### Searching crystals of space group Fd-3m for a chosen formation energy

Among 12 crystals of space group Fd-3m, one with a formation energy of −1.33 eV/atom, within 0.05 eV/atom, is wanted. The calculations are done with LDA in CP2K, candidate by candidate.

Earlier calculations give the mean nearest-neighbour distance for every candidate, as shown in the following table.

| candidate | mean nearest-neighbour distance (Å) |
|---|---|
| Ga3Te4 | 2.6972 |
| Ti2Si | 2.4536 |
| Bi2O3 | 2.1360 |
| AlCd | 2.9305 |
| Ti2C | 2.0713 |
| In3Te4 | 2.8689 |
| SnS2 | 2.5513 |
| Sb2O3 | 2.0172 |
| Ti2Ge | 2.4986 |
| TiO2 | 1.7911 |
| Ge3N4 | 1.9031 |
| MgZnSe2 | 2.6499 |

The choice of candidate is guided by earlier results for crystals of space group Fd-3m, in which a larger mean nearest-neighbour distance mostly came with a higher formation energy.

First, we calculate AlCd. The result is 0.22 eV/atom.

Since the result is above the target, we look for a smaller mean nearest-neighbour distance. Bi2O3, at 2.1360 Å, gives −1.17 eV/atom.

From a linear estimate, a mean nearest-neighbour distance of about 2.0445 Å should hit the target. Of the remaining crystals, Ti2C is closest at 2.0713 Å, and its result is −0.73 eV/atom.

For Ti2C, the value moved away from the target, contrary to the rule of thumb. This shows that the mean nearest-neighbour distance does not decide everything, and we continue. Since the result is above the target, we look for a smaller mean nearest-neighbour distance. TiO2, at 1.7911 Å, gives −3.17 eV/atom.

The linear estimate from the last two results is a mean nearest-neighbour distance of about 2.0024 Å. The closest remaining candidate is Sb2O3, with 2.0172 Å, and it yields −1.32 eV/atom.

This result meets the tolerance, so this crystal is the one we wanted.